**Which of the crystals of space group C2/m has the wanted density?**

This example searches 15 crystals of space group C2/m for a density of 17.38 g/cm³, within 0.20 g/cm³. Using UPET with PET-OMat-S, we calculate the candidates one by one.

For each candidate we already know the mean atomic mass, as the following table shows.

| candidate | mean atomic mass (u) |
|---|---|
| AlGa2Sb3 | 88.62 |
| RbKLu2S4 | 75.34 |
| TaMnSi4 | 58.04 |
| Y3Ga4N7 | 45.98 |
| AgAuPt2 | 173.75 |
| Al5Ni2 | 36.04 |
| La2Sc2InN5 | 55.26 |
| ZrTi2Mo2N5 | 44.89 |
| Li3Mg2 | 13.89 |
| TiNbAl6 | 37.83 |
| CoNi2B3 | 34.79 |
| Zn2CdC3N6 | 30.27 |
| SrAl2Ga2 | 56.21 |
| VW3Si8 | 68.93 |
| ZrTa2Ga9 | 90.05 |

In earlier results for crystals of space group C2/m, the mean atomic mass and the density have mostly risen together, so that a higher mean atomic mass usually means a higher density. We follow this pattern when choosing the next candidate. The search starts with ZrTa2Ga9, which gives 9.05 g/cm³. As the value falls short of the target, a crystal with a higher mean atomic mass is chosen next. This is AgAuPt2, at 173.75 u, and the result is 17.48 g/cm³. With this result the search ends: this crystal is the one that was looked for.